Which of 9 crystals that contain tantalum has a density of 15.613 g/cm³, within 0.400 g/cm³? The density is calculated with PBEsol in Quantum ESPRESSO, one candidate at a time.

The following table gives the mean atomic mass, already known, for every candidate.

\begin{tabular}{lr}
\hline
candidate & mean atomic mass (u) \\
\hline
TaW3 (Cmmm) & 183.1 \\
TaVO4 (Cmmm) & 49.3 \\
TaN (zinc blende) & 97.5 \\
Na2TaO3 (C2/m) & 45.8 \\
ZrTaNb4N6 (P3m1) & 60.7 \\
TaVRe (Imma) & 139.4 \\
CsLaTaFeO6 (F-43m) & 60.5 \\
NaLiTa2O6 (Pmm2) & 48.8 \\
Ti4TaC5 (I4/mmm) & 43.2 \\
\hline
\end{tabular}

For crystals that contain tantalum, a higher density has mostly been found together with a higher mean atomic mass in earlier results, and candidates are chosen on this basis. A first calculation is made for TaN, giving 12.360 g/cm³. Too low a value calls for a higher mean atomic mass, and TaVRe, with 139.4 u, is calculated next, yielding 15.115 g/cm³. As the value lies below the target, TaW3 is selected, having a higher mean atomic mass of 183.1 u. It gives 18.928 g/cm³. On the basis of the results obtained and the rule by which the search was guided, the wanted crystal is expected to have a mean atomic mass between 139.4 u and 183.1 u. No untried candidate falls within this range, and the search is therefore closed without a match. The closest result, 15.115 g/cm³, was obtained for TaVRe.